We sought, among 15 crystals that contain antimony, a crystal with a formation energy of -0.0601 eV/atom to within 0.0100 eV/atom. Candidates were calculated one after another with PET-OMAD-S+D3(BJ) using UPET 0.3.1. The following table gives the volume per atom of the candidates, taken from earlier calculations.

```
candidate       structure  volume per atom (Å³)
SnBiSbS4            I-4m2                 23.76
CdSb                 Pbca                 26.97
Sb2TeSeS              R3m                 25.40
Al3GaSbAs2P            Pm                 22.85
AlGaInSb3            Imm2                 29.59
BiSbTe2Se            C2/m                 28.91
In5SbP4               R3m                 26.23
In3SbAsP             Imm2                 28.30
In5SbAs2P2          I-4m2                 27.35
BiSbSe3               R3m                 25.68
AlGaIn2Sb4            R3m                 30.53
Al3SbAsP               Cm                 23.15
Al2In4B2Sb3As5         Pm                 23.98
InSb             wurtzite                 33.34
Al2SbAs             P-4m2                 25.10
```

For crystals that contain antimony, earlier results indicate that the formation energy is mostly higher where the volume per atom is larger. The search made use of this relation. The search started with BiSbSe3, whose formation energy comes out as -0.3167 eV/atom. With the value below the target, the search moved to AlGaIn2Sb4, a crystal with a larger volume per atom (30.53 Å³), which gives -0.0016 eV/atom. Linear estimation from the two most recent results points to a volume per atom of about 29.63 Å³. Among the remaining crystals, AlGaInSb3, with 29.59 Å³, is closest and gave -0.0192 eV/atom. Fitting a straight line to the last two points, the target corresponds to a volume per atom near 27.41 Å³. In5SbAs2P2, at 27.35 Å³, is the nearest candidate left and yields -0.0925 eV/atom. A straight line through the two most recent results meets the target at a volume per atom near 28.34 Å³. The nearest remaining candidate, In3SbAsP with 28.30 Å³, gives -0.0645 eV/atom. This crystal thus satisfies the target of -0.0601 eV/atom within the tolerance and is the one sought.